The question here is which strain along [001] under uniaxial stress brings the volume per atom of Na2Bi2SeS3 (Imm2) to 24.52 Å³ within 0.03 Å³. It is answered with PBE calculations in VASP. At settings other than -1.6, -0.8, 0, +0.8 and +1.6 %, no runs could be done.

A first run at +0.8 % results in 24.93 Å³. Up to this point the value was too high. It is known that stretching a crystal usually gives it more volume, so the search moved to −0.8 % and obtained 24.62 Å³.

A linear estimate from the last two runs puts the target at about −1.32 %, so the next run is at −1.6 %, the nearest setting available. It gives 24.46 Å³. The neighbouring settings −1.6 % and −0.8 % gave results on either side of 24.52 Å³, but neither came within the tolerance. The closer of the two was −1.6 %, with 24.46 Å³. A straight line between the two results reaches 24.52 Å³ at about −1.30 %.

All of these runs are collected in the following table in the order they were carried out.

```
strain (%)  volume per atom (Å³)
0.8                        24.93
−0.8                       24.62
−1.6                       24.46
```